The task is to find, among 9 crystals of three elements, a crystal whose minimum direct gap is 6.951 eV, to within 0.200 eV. Each candidate is calculated in turn with PBEsol0 in VASP 6.6.1. Before these calculations, the structures had been relaxed with another method, PBE.

The mean atomic mass is already known for every candidate and is listed in the table below.

| candidate | mean atomic mass (u) |
|---|---|
| HfSiO4 (C2) | 45.10 |
| TiSiO4 (C2) | 23.32 |
| ScInN2 (Cm) | 46.95 |
| Rb4SnS4 (P-43m) | 65.42 |
| ZrSiO4 (C2) | 30.55 |
| SiCO4 (C2) | 17.35 |
| BaTiO3 (cubic perovskite) | 46.64 |
| Zr2GeO6 (C2) | 39.01 |
| LaAsS3 (P2_1/m) | 62.00 |

Among crystals of three elements, earlier results show a general pattern: where the mean atomic mass is higher, the minimum direct gap is mostly smaller. This helps guide the search.

We begin with Rb4SnS4. Its minimum direct gap comes out as 3.657 eV.

Below the target: a lower mean atomic mass is needed, and Zr2GeO6, at 39.01 u, gives 6.918 eV.

That is close enough to 6.951 eV, and the search ends with this crystal.